The band gap of 9 crystals that contain aluminium is calculated one candidate at a time, with r2SCAN0 in the unnamed plane-wave code, until one reaches 1.56 eV within 0.10 eV. All calculations used structures relaxed earlier with PBE. For all candidates the mean atomic mass is known and listed below.

```
candidate          mean atomic mass (u)
AlGa5N6 (P3m1)                    38.30
AlCuSe2 (I-42d)                   62.12
ScAlGa2In2N6 (Cm)                 43.76
AlInSbP (R3m)                     73.63
ScAl2GaIn2N6 (Cm)                 40.19
Al4SbAsP2 (R3m)                   45.82
ScAl3In2N6 (Cm)                   36.63
Sc7AlN8 (C2/m)                    28.36
ScAlO3 (R3c)                      23.99
```

Among crystals that contain aluminium, those with a higher mean atomic mass have mostly had a smaller band gap in earlier results, and the search uses this. The search starts with ScAl3In2N6, which gives 3.72 eV. The value lies above the target, so AlCuSe2 is chosen for its higher mean atomic mass, 62.12 u. It yields 3.09 eV. Too high. Next is a crystal with a higher mean atomic mass: AlInSbP, at 73.63 u. It gives 1.52 eV. That is close enough to the target, and this crystal is the one looked for.